Calculations with PBE in VASP serve to establish the share of Cl replaced by Br at which AgCl (rock salt) attains a volume per atom of 23.5 Å³, within 0.1 Å³. The available runs are restricted to the settings 0, 25, 50, 75 and 100 %.

The first run, at 0 %, gives 22.0 Å³.

Because the initial run was made at the extreme setting and its value was too low, the search could continue in one direction only. At 50 % the value is 23.5 Å³.

The result agrees with the target of 23.5 Å³ within the tolerance, so no further run is needed.